Finding the right pressure for the lattice parameter a of SnAs (rock salt)

The lattice parameter a of SnAs (rock salt) should come to 5.6599 Å, within 0.0060 Å. The question is which pressure achieves this, and r2SCAN calculations in the unnamed code settle it. Runs were possible at a fixed set of values, namely 0, 1.5, 3 and 4.5 GPa.

The search begins at 0 GPa, which gives 5.7503 Å. A known effect guides the next step: pressure usually shortens the lattice parameters. The value so far is too high. So the search moves to 1.5 GPa. That run gives 5.7124 Å. The last two runs define a straight line. It hits the target at roughly 3.6 GPa. At 3 GPa, the nearest setting, the value is 5.6778 Å. The step helped, but it fell short. We go further, to 4.5 GPa. There the value is 5.6461 Å. Here the search comes up empty. The target of 5.6599 Å falls between the results of the neighbouring settings 3 GPa and 4.5 GPa. Neither one is close enough. 4.5 GPa comes nearest, with 5.6461 Å. Interpolating in a straight line suggests the target would be reached at about 3.8 GPa.

The table that follows sums up the runs, from first to last.

| pressure (GPa) | a (Å) |
|---|---|
| 0 | 5.7503 |
| 1.5 | 5.7124 |
| 3 | 5.6778 |
| 4.5 | 5.6461 |